The task is to pick from 14 crystals that contain zinc the one whose minimum direct gap is 1.4 eV, to within 0.1 eV. Each candidate in turn is calculated with LDA, using CP2K. PBEsol was used for the relaxation that preceded these calculations. The mean atomic mass is already known for each candidate.

| candidate | mean atomic mass (u) |
|---|---|
| ZnSiN2 (R-3m) | 30.4 |
| ZnSnO3 (R32) | 46.4 |
| MgZnGeSnO6 (R3) | 37.7 |
| Zn2Cd2SeS3 (P3m1) | 66.3 |
| Mg4Zn3O7 (R-3m) | 29.0 |
| Zn3Hg2S5 (R3m) | 75.8 |
| Zn4SeS3 (Cm) | 54.6 |
| Zn3Cd2Te4Se (R3m) | 101.0 |
| ZnCo2S4 (spinel) | 44.5 |
| Zn2AlGa2InO8 (Pm) | 38.6 |
| MgZnPbS3 (P3m1) | 65.5 |
| MgZnAl4O8 (F-43m) | 23.3 |
| Mg4ZnO5 (C2/m) | 24.3 |
| Zn2GaAgO4 (P2/m) | 46.5 |

Earlier results on crystals that contain zinc show mean atomic mass and minimum direct gap moving in opposite directions in most cases. So a higher mean atomic mass points to a smaller minimum direct gap.

The first calculation, for ZnSiN2, gives a minimum direct gap of 2.7 eV. The result exceeds the target, so a higher mean atomic mass is needed. Zn4SeS3 has 54.6 u and gives 1.6 eV. A linear estimate from the last two points gives a mean atomic mass of about 59.0 u. Of those left, MgZnPbS3 comes nearest, with 65.5 u. It gives 1.4 eV. So this crystal is the one. The search took three runs.